The question was at which share of As replaced by P the lattice parameter a of As3H5O10 (P-1) comes to 4.394 Å, within 0.010 Å. I answered it by calculations with r2SCAN+D3(BJ) in VASP. Only the settings 0, 33.3, 66.7 and 100 % can be run, and no values in between.

I began at 33.3 %, which gave 4.538 Å. The result is too high, but a single run cannot indicate the direction. A second run at 100 % gave 4.394 Å. As this is within the tolerance, no further runs were needed. The search took two runs in total.